Among 14 crystals that contain bromine, we seek one whose band gap equals 6.4 eV within 0.2 eV, evaluating the candidates one after another with HSE06 in VASP 6.6.1. The calculations start from structures that had already been relaxed with PBE. The mean atomic mass is already known for every candidate and is listed in the table below.

| candidate | structure | mean atomic mass (u) |
|---|---|---|
| PbSbBrO2 | I4mm | 88.2 |
| NaBr | rock salt | 51.4 |
| Rb2IBr | P4/mmm | 94.4 |
| PbBr2 | rutile | 122.3 |
| K6BrCl5 | P2/m | 41.0 |
| Cs4SnPBr3 | P-6m2 | 102.3 |
| K2OsH5Br | I4mm | 39.3 |
| Na5Br4Cl | I4/mmm | 47.0 |
| LaTeBr | Pnma | 115.5 |
| LaCeBr6 | P-6 | 94.8 |
| Mg2AsBr | R3m | 50.9 |
| Na4Br3Cl | Pm-3m | 45.9 |
| Li4Br3Cl | Pm-3m | 37.9 |
| Cs2Ge2I3Br3 | Pmmm | 103.1 |

Since earlier results for crystals that contain bromine show a higher mean atomic mass mostly accompanying a smaller band gap, the search among them relied on this tendency.

We begin with LaTeBr, which gives 1.4 eV. Since the result lies below the target, we turn to a crystal with a lower mean atomic mass, namely K6BrCl5 (41.0 u), which yields 5.9 eV. The value falls short of the target, so the next candidate has a lower mean atomic mass. This is Li4Br3Cl, with 37.9 u, and it gives 6.4 eV. This is the crystal that was sought, and the search ends here.